At which biaxial strain in the (110) plane does the density of WSi2 (I4/mmm) reach 10.369 g/cm³, within 0.060 g/cm³? This is answered by calculations with PET-MAD-S 1.6 in UPET 0.3.1. We can perform runs at -3, -1.5, 0, +1.5 and +3 %, but at no other settings.

A first calculation at 0 % returns 9.964 g/cm³.

The value so far is too low. Since stretching a crystal usually lowers its density, the next run moves to -3 %, which gives 10.515 g/cm³.

The target is enclosed by the runs at -3 % and 0 %. A run at -1.5 %, inside that range, gives 10.235 g/cm³.

Settings -3 % and -1.5 % are adjacent, and their results enclose the target of 10.369 g/cm³. Both miss it by more than the tolerance. The best available choice is -1.5 %, which gives 10.235 g/cm³. A straight line between the two points crosses the target near -2.2 %.